**Reaching a set mean nearest-neighbour distance in HfNiSi (half-Heusler) by changing the pressure**

For HfNiSi (half-Heusler), which pressure brings the mean nearest-neighbour distance to 2.456 Å, within 0.002 Å? We calculate it with r2SCAN, using GPAW 26.7.0. Any run has to use one of 0, 2, 4 and 8 GPa. Settings in between are not available.

At 0 GPa the result is 2.493 Å.

So far the result is too high. The physics helps here: pressure usually brings the atoms closer together. Following that, we run 4 GPa and obtain 2.474 Å.

A straight line through the last two runs reaches the target at about 7.8 GPa. The nearest available setting is 8 GPa, and it gives 2.457 Å.

That is inside the tolerance. No further runs are needed.